Calculations with r2SCAN in GPAW are made for one candidate after another, to find which of 10 crystals of space group I4_1/amd has a band gap of 1.4 eV within 0.2 eV.

From earlier calculations, the candidates have the following values of mean nearest-neighbour distance.

```
candidate	mean nearest-neighbour distance (Å)
BiO2	2.21
MgHfN2	2.20
NaS4I	2.37
MgCu2	2.61
HfZnN2	2.18
ScPO4	1.65
CaHfN2	2.22
CaCu2O2	1.94
ZrO2	2.07
ZrS2	2.54
```

Earlier results for crystals of space group I4_1/amd show that those with a larger mean nearest-neighbour distance mostly have a smaller band gap. This guides the choice of candidates.

The first candidate is ScPO4, whose band gap comes out as 5.2 eV. Since the result is too high, CaHfN2 is chosen next for its larger mean nearest-neighbour distance of 2.22 Å. The result is 0.5 eV. From a straight line through the last two points, a mean nearest-neighbour distance of about 2.11 Å is expected to meet the target. ZrO2 comes closest at 2.07 Å and gives 4.5 eV. By a linear estimate from the last two results, the target corresponds to a mean nearest-neighbour distance of about 2.19 Å. The nearest remaining candidate is HfZnN2, at 2.18 Å. It gives 1.5 eV. This crystal is the one sought, and the search ends here.